### Selecting one of the crystals that contain nitrogen by its estimated Vickers hardness

We looked for a crystal with an estimated Vickers hardness of 5.98 GPa, within 0.40 GPa, among 15 crystals that contain nitrogen. Each candidate was calculated in turn with PET-MAD-S 1.6 in UPET.

Earlier calculations had already given the mean nearest-neighbour distance for every candidate. These values are collected below.

```json
[
  {"candidate": "Ga4As3N", "structure": "P-43m", "mean nearest-neighbour distance (Å)": 2.2033},
  {"candidate": "Ge3Sn3N8", "structure": "C2", "mean nearest-neighbour distance (Å)": 1.8855},
  {"candidate": "Al4P3N", "structure": "R3m", "mean nearest-neighbour distance (Å)": 2.1870},
  {"candidate": "GaInN2", "structure": "P-4m2", "mean nearest-neighbour distance (Å)": 2.0162},
  {"candidate": "Al2GaIn3N6", "structure": "Cm", "mean nearest-neighbour distance (Å)": 1.9658},
  {"candidate": "Al2In4PN5", "structure": "P3m1", "mean nearest-neighbour distance (Å)": 2.0805},
  {"candidate": "In2PN", "structure": "Pmc2_1", "mean nearest-neighbour distance (Å)": 2.2745},
  {"candidate": "AlGa4N5", "structure": "I-4", "mean nearest-neighbour distance (Å)": 1.9177},
  {"candidate": "In6PN5", "structure": "P3m1", "mean nearest-neighbour distance (Å)": 2.1882},
  {"candidate": "Ga3As2N", "structure": "P3m1", "mean nearest-neighbour distance (Å)": 2.2036},
  {"candidate": "Al4PN3", "structure": "P3m1", "mean nearest-neighbour distance (Å)": 1.9431},
  {"candidate": "B3P2N", "structure": "P3m1", "mean nearest-neighbour distance (Å)": 1.7733},
  {"candidate": "Al6As3P2N", "structure": "Cm", "mean nearest-neighbour distance (Å)": 2.2362},
  {"candidate": "AlGa3In4N8", "structure": "P-4", "mean nearest-neighbour distance (Å)": 1.9930},
  {"candidate": "Al2Ga2InN5", "structure": "Imm2", "mean nearest-neighbour distance (Å)": 1.9475}
]
```

Earlier results for crystals that contain nitrogen had shown that those with a larger mean nearest-neighbour distance mostly had a lower estimated Vickers hardness, and this guided the choice.

The first candidate was Al2Ga2InN5, whose estimated Vickers hardness came out at 15.44 GPa.

As the value was above the target, Al6As3P2N was calculated next, having a larger mean nearest-neighbour distance, 2.2362 Å. It gave 7.26 GPa.

The result exceeded the target, and a candidate with a larger mean nearest-neighbour distance was chosen, In2PN at 2.2745 Å. This gave 5.98 GPa.

This result met the target of 5.98 GPa within the tolerance, so the crystal sought had been identified after three runs.